**Selecting one of the crystals of three elements by its minimum direct gap**

Which of 11 crystals of three elements has a minimum direct gap of 3.0 eV, within 0.1 eV? The minimum direct gap is calculated for one candidate at a time, with vdW-DF-cx in SIESTA. All structures were first relaxed with r2SCAN. The values were then calculated on these structures.

For all candidates, the mean atomic mass is known in advance. The values are as follows.

| candidate | structure | mean atomic mass (u) |
|---|---|---|
| CaHfO3 | P6_3/mmc | 53 |
| Al5AsP4 | Imm2 | 33 |
| Sc2Si2O7 | P2_1/m | 23 |
| SiGeO4 | P321 | 27 |
| MgSnO3 | R32 | 38 |
| TaSbO5 | Cmcm | 55 |
| Al3InN4 | Cm | 31 |
| Si3GeO8 | Fmm2 | 24 |
| GaIn3S4 | I-42m | 68 |
| ScInO3 | P3m1 | 42 |
| Zr3GeO8 | Pmmm | 40 |

Earlier results for crystals of three elements suggest a rule. A higher mean atomic mass mostly comes with a smaller minimum direct gap. Candidates were chosen with this in mind.

The search begins with Si3GeO8, which gives 5.1 eV.

The result is above the target. So the next candidate has a higher mean atomic mass: TaSbO5, at 55 u. It gives 1.0 eV.

A linear estimate from the last two results gives a mean atomic mass of about 40 u. The closest remaining crystal is Zr3GeO8, at 40 u. Its result is 1.1 eV.

This falls short of the target. SiGeO4 is chosen next, since its mean atomic mass of 27 u is lower. The result is 4.0 eV.

By a linear estimate, the target lies at a mean atomic mass of about 31 u. The nearest candidate left is Al3InN4 (31 u). It gives 2.4 eV.

Of the values computed in five runs, the one for Al3InN4 (2.4 eV) came closest. By those results and the search rule, the wanted crystal should have a mean atomic mass between 27 u and 31 u. No untried candidate falls there, so the search ends without a result.